Screening crystals that contain gallium for a target effective electron mass

Using GPAW and PBE, the effective electron mass of 11 crystals that contain gallium is calculated candidate by candidate until one reaches 0.390 mₑ within 0.010 mₑ. The crystal structures used here had previously been relaxed with PBEsol. Earlier calculations give the following values of minimum direct gap for the candidates.

| candidate | minimum direct gap (eV) |
|---|---|
| Al2Ga3N5 (Imm2) | 2.7 |
| ZnGa2Se4 (I-4) | 1.6 |
| Lu2AlGaO6 (Cm) | 3.4 |
| MgZnGa4O8 (F-43m) | 3.0 |
| ScGa2InO6 (R3) | 3.0 |
| GaInN2 (P-4m2) | 0.4 |
| Sr2GaSbO6 (Fm-3m) | 1.1 |
| Al2GaSb3 (I-4m2) | 0.8 |
| AlGaBP3 (P3m1) | 1.1 |
| Al2Ga2Bi2S9 (Pbam) | 1.3 |
| AlGaAg2S4 (I-4) | 1.5 |

Here we rely on earlier results for crystals that contain gallium, in which a larger minimum direct gap mostly goes together with a larger effective electron mass.

1. We begin with AlGaAg2S4 and obtain 0.186 mₑ.
2. As the value falls short of the target, the next candidate should have a larger minimum direct gap. This is Lu2AlGaO6, at 3.4 eV, which gives 0.384 mₑ.

That result matches the target of 0.390 mₑ, and the search stops after two runs.